## Search among crystals of space group Cmce for a crystal with a given volume per atom

Among 9 crystals of space group Cmce, a crystal with a volume per atom of 33.9 Å³, within 0.7 Å³, was sought. Candidates were calculated one after another using PET-OMat-S in UPET.

For each candidate, the mean atomic mass was known beforehand:

| candidate | mean atomic mass (u) |
|---|---|
| Bi | 208.98 |
| La2Co3 | 90.92 |
| Rb2CuBr2Cl2 | 66.46 |
| SrVP2 | 50.13 |
| Bi2TeO6 | 71.28 |
| Ga | 69.72 |
| Ba4Ti3O10 | 50.17 |
| LaBi2 | 185.62 |
| LaSb2 | 127.48 |

Among crystals of space group Cmce, a higher mean atomic mass had mostly gone with a larger volume per atom in earlier results, and the choice was guided by this.

For the first candidate, Ga, the calculated volume per atom was 20.3 Å³.

Since the last result fell short of the target, LaBi2 was tried next, as its mean atomic mass of 185.62 u was higher. It gave 33.5 Å³.

This crystal was accepted as the one sought, which ended the search.